The task is to find the pressure that brings the lattice parameter a of FeGe2 (I4/mcm) to 4.969 Å, within 0.008 Å, using MACE-MPA-0 in MACE. The runs available to us cover 0, 5, 10 and 20 GPa, and nothing in between.

Our first run is at 0 GPa, and it returns 5.054 Å. Here is the reasoning. The value is too high, and pressure usually shortens the lattice parameters. Following that, we pick 10 GPa and get 4.964 Å. Here the result is inside the tolerance, and the search is done after two runs. If we interpolate between the runs, we'd hit exactly 4.969 Å at roughly 9.44 GPa.